# Which pressure gives TiPdGe (half-Heusler) the lattice parameter a I wanted

Here the goal is a lattice parameter a of 5.78 Å for TiPdGe (half-Heusler), to within 0.01 Å, by adjusting the pressure. I did the calculations with LDA in GPAW. My runs are limited to 0, 5, 10 and 20 GPa, with nothing in between.

At 0 GPa the first calculation gives 5.83 Å. So far the value is too high. We know that pressure usually shortens the lattice parameters, so the next setting I tried was 5 GPa. It gave 5.78 Å. That meets the target within the tolerance, after two runs.